The goal is an electron affinity of 3.654 eV for Si (diamond), within 0.020 eV. We look for the thickness of a hydrogen-capped film with (110) faces that gives it. The runs use PBE in ABINIT. Nothing between the listed points is computed. The available settings are 5.8, 9.7, 13.6 and 17.4 Å.

First try: 17.4 Å. That gives 3.785 eV. With the extreme setting yielding an excessive value in the first run, the remaining candidates all lie on a single side. The subsequent calculation at 13.6 Å returns 3.740 eV. We moved toward the target but stopped short. The next run is at 9.7 Å, further on. That gives 3.646 eV. That result falls inside the tolerance. The search ends here, with three runs in total.